## Share of In replaced by Al required for a target mean nearest-neighbour distance in GaInSb2 (P3m1)

This search looks for the share of In replaced by Al that gives GaInSb2 (P3m1) a mean nearest-neighbour distance of 2.6526 Å, with a tolerance of 0.0020 Å. All runs use PET-OMAD-S in UPET. The available settings are limited to 0, 33.3, 66.7 and 100 %.

Starting at 66.7 % gives a value of 2.6640 Å. Too high, but the direction is not yet known, so the next run is at 100 %. It gives 2.6520 Å.

This is within the tolerance. The search ends after two runs. By interpolation, the value of exactly 2.6526 Å corresponds to about 98.3 %.